**Finding a crystal with a chosen formation energy among crystals of space group Amm2**

Among 8 crystals of space group Amm2, we look for one whose formation energy comes to -2.82 eV/atom, allowing 0.06 eV/atom either way. We calculate the formation energy with PBE in VASP, one crystal at a time. To guide the search, we can use the mean atomic mass, which is known for all candidates. Here it is:

```
candidate     mean atomic mass (u)
KZr2AlO6                      34.5
HfAlFe                        87.1
TiFeBi2O6                     61.8
Fe4RuMo10                     85.6
ZrCrCo                        67.4
Al2Ga2SbAs2P                  62.0
AlGaIn6Se8                    88.6
TaV2CN2                       53.8
```

Earlier results for crystals of space group Amm2 show that those with a higher mean atomic mass mostly have a higher formation energy as well. We can use this to guide our choice among the candidates.

1. We start with TaV2CN2, whose formation energy comes out as -0.81 eV/atom.
2. Since the value exceeds the target, the next candidate should have a lower mean atomic mass. The calculation for KZr2AlO6, whose mean atomic mass is 34.5 u, gives -2.85 eV/atom.

This lies close enough to -2.82 eV/atom, so the search ends with this crystal after two runs.